## Finding the biaxial strain in the (001) plane that gives MgZnO2 (Pm) its wanted mean nearest-neighbour distance

The task: find the biaxial strain in the (001) plane that gives MgZnO2 (Pm) a mean nearest-neighbour distance of 2.124 Å, within 0.001 Å. We use PBE in VASP 6.6.1. Only the settings -1, -0.5, 0, +0.5 and +1 % are available for a run, and the search stays within them.

A first run at 0 % returns 2.129 Å.

At this point the value is too high. The next run uses -0.5 %, because stretching a crystal usually moves its atoms apart, and it gives 2.124 Å.

This meets the target of 2.124 Å within the tolerance, after two runs in total.